The minimum direct gap of ZnCd4SeS4 (Cm) depends on the strain along [010] under uniaxial stress. We seek the setting that gives 0.895 eV, within 0.008 eV, using calculations with PBEsol in VASP. The search is restricted to the settings at which runs can be performed, namely -2.4, -1.2, 0, +1.2 and +2.4 %.

The first run, at 0 %, gives 0.937 eV.

This value is too high. One run alone cannot show which way to go, so we next calculate at -2.4 %, with the result 0.840 eV.

A straight line through the last two runs reaches the target at about -1.0 %. The nearest available setting is -1.2 %, which gives 0.892 eV.

The result therefore meets the target within the tolerance. In total, three runs were needed.